The question is which biaxial strain in the (001) plane brings the density of Al2Ni3Pt3 (Pmmm) to 12.751 g/cm³, with a tolerance of 0.010 g/cm³. It is answered with PBE calculations in VASP 6.6.1. No runs can be made at settings other than 0, +0.8, +1.6 and +2.4 %.

The first run, at +0.8 %, gives 12.674 g/cm³.

The last result is too low. Given that stretching a crystal usually lowers its density, the search moves to 0 %. This setting yields 12.756 g/cm³. The value falls inside the tolerance, which ends the search.